# Finding the biaxial strain in the (0001) plane that gives MoN (NiAs type) a target volume per atom

Question: at which biaxial strain in the (0001) plane does the volume per atom of MoN (NiAs type) come to 10.297 Å³, within 0.010 Å³? I answer it with PBE calculations in VASP. Runs are possible at 0, +0.5, +1 and +1.5 % only.

The first run, at 0 %, gives 10.075 Å³.

Current result: too low. Because stretching a crystal usually gives it more volume, the next setting is +0.5 %. It gives 10.147 Å³.

From a straight line through the last two runs: about +1.54 %. Next run at +1.5 %, the closest I can use. Result: 10.293 Å³.

This result is within the tolerance, so no further runs are needed.